**Matching of a target maximum zone-centre phonon frequency without LO shift within a set of crystals that contain tin**

Which of 11 crystals that contain tin has a maximum zone-centre phonon frequency without LO shift of 847.5 cm⁻¹, to within 30.0 cm⁻¹, is determined by calculating one candidate after another with PBEsol in VASP. For each candidate, the volume per atom has been obtained in earlier calculations. These values are collected in the table below.

| candidate | structure | volume per atom (Å³) |
|---|---|---|
| WSnTe8 | P422 | 32.5 |
| InCuAuSn | P3m1 | 20.0 |
| Sn3Te2Se | P-3m1 | 29.4 |
| LaTaSn2O6 | Fm-3m | 15.7 |
| Na2SnPbI6 | P4/mmm | 46.8 |
| ThPdSn | half-Heusler | 25.2 |
| Ba3ZrSn2O9 | P-3m1 | 14.3 |
| BaSn2PbS4 | C2/m | 26.4 |
| Cd2SnS3 | P-3m1 | 21.0 |
| TaInSn2O6 | Fm-3m | 13.6 |
| Ti6ZnSn | P-6m2 | 16.5 |

Candidates were chosen with reference to earlier results for crystals that contain tin, which show that a larger volume per atom mostly goes with a lower maximum zone-centre phonon frequency without LO shift. The search is started with Na2SnPbI6, which gives 125.2 cm⁻¹. A crystal with a smaller volume per atom is required because the result lies below the target. ThPdSn, with a volume per atom of 25.2 Å³, is calculated next and gives 140.4 cm⁻¹. With the result below the target, TaInSn2O6 is selected next for its smaller volume per atom of 13.6 Å³. This yields 864.4 cm⁻¹. This crystal is thus the one sought, and no further candidates were calculated. In total, three runs were made.